Setting the density of ZrHfSi4 (Pmma) by means of biaxial strain in the (010) plane

Runs with PET-OMAD-S in UPET 0.3.1 are used to find the biaxial strain in the (010) plane at which ZrHfSi4 (Pmma) reaches a density of 6.606 g/cm³. A deviation of up to 0.006 g/cm³ is accepted. Calculations are available only at -0.5, 0, +0.5 and +1 %.

The starting point is 0 %. There the value is 6.568 g/cm³. A result that is too low calls for a change of setting. The change is chosen because stretching a crystal usually lowers its density. −0.5 % is taken next. It yields 6.606 g/cm³. This is within the tolerance. The search ends here.